Which of 15 sheets that contain germanium attains an electron affinity of 2.41 eV, within a tolerance of 0.09 eV? Candidates are calculated in turn, at the rev-vdW-DF2 level in Quantum ESPRESSO 7.5. From earlier work, the band gap is available for each of the candidates, and is collected in the following table.

```
candidate                    form  band gap (eV)
GeSiO3                   2 layers            3.2
GeC                  single layer            2.0
Ge6Sn2Se5S3          single layer            1.1
GeSnPCl                  2 layers            1.0
GeSnSe2                  4 layers            0.7
La2GeI2              single layer            0.4
Ge2BrN               single layer            1.1
Ge2NCl               single layer            1.0
GeSnPI               single layer            1.1
GePbO2                   2 layers            2.0
GeH                      2 layers            0.9
GeI2                     4 layers            2.0
GeBi2Te4     parallel, Te over Bi            0.7
Ge2Bi2Se5            single layer            0.7
Sc2Ge2Se5                2 layers            0.9
```

Which candidate to try is decided with reference to sheets that contain germanium, for which earlier work shows that a larger band gap is mostly accompanied by a smaller electron affinity.

We begin with Ge2BrN, which gives 4.51 eV. As the result exceeds the target, the next candidate should have a larger band gap. GeC, with 2.0 eV, yields 2.98 eV. The next candidate, GeSiO3, has a larger band gap, namely 3.2 eV, since the last result was too high. Its value is 2.43 eV. As the value lies within the tolerance of the target, this crystal is the one sought, found after three runs.